**The volume per atom of AlBAsN (R3m) as a function of the biaxial strain in the (0001) plane**

The question is at which biaxial strain in the (0001) plane the volume per atom of AlBAsN (R3m) reaches 12.334 Å³, within 0.020 Å³. Calculations with PBE in CP2K provide the answer. Only the settings -2.25, -1.5, -0.75 and 0 % can be examined, as the runs are restricted to these values.

Starting at 0 %, the calculation gives 12.661 Å³.

It is known that stretching a crystal usually gives it more volume. As the result so far was too high, the search continued with −1.5 %, yielding 12.332 Å³.

This lies within the tolerance, and the search ended there.